The task is to find, among 11 crystals of two elements, one with a density of 6.67 g/cm³, give or take 0.30 g/cm³. Each candidate is calculated in turn with revPBE+D3(BJ) in GPAW 26.7.0. Before any calculation, the mean atomic mass of every candidate is at hand:

```
candidate	structure	mean atomic mass (u)
MoTe2	P6_3/mmc	117
ScS	rock salt	39
HgS	zinc blende	116
PtSe2	CdI2 type	118
SnS2	CdI2 type	61
InPd	CsCl type	111
SnSe2	CdI2 type	92
ScF3	ReO3 type	25
CdSe	wurtzite	96
SbAs	R3m	98
GaN	wurtzite	42
```

Among crystals of two elements, a higher mean atomic mass usually goes with a higher density. The search uses this as a guide.

1. The first candidate is CdSe. Its density comes out at 5.64 g/cm³.
2. The result falls short. We turn to a crystal with a higher mean atomic mass: HgS, at 116 u. Its result is 7.47 g/cm³.
3. The last two results define a straight line. It reaches the target at a mean atomic mass of roughly 107 u. InPd, at 111 u, is the nearest candidate left, and it gives 10.81 g/cm³.
4. The guide misleads here. The result for InPd moved away from the target, showing that the mean atomic mass is not everything. We keep going. Since the result is too high, SbAs is chosen next for its lower mean atomic mass of 98 u. It yields 6.78 g/cm³.

This crystal is the one the search was looking for.